The task is to find out at which strain along [001] under uniaxial stress the volume per atom of Mn3NiN (Pm-3m) equals 10.411 Å³, within 0.008 Å³, using calculations with PBEsol in Quantum ESPRESSO. We can only run the calculations at the following settings: -1.5, -0.75, 0, +0.75 and +1.5 %. Values in between are not available.

We start at 0 % and get 10.371 Å³. Our result is too low, so we need to move the setting. We know that stretching a crystal usually gives it more volume. That points us to +1.5 %, which gives 10.453 Å³. A linear estimate based on the last two runs points to about +0.73 %. At +0.75 %, the nearest available setting, the result is 10.411 Å³. Good, that lies within the tolerance of the target value. The search ends here.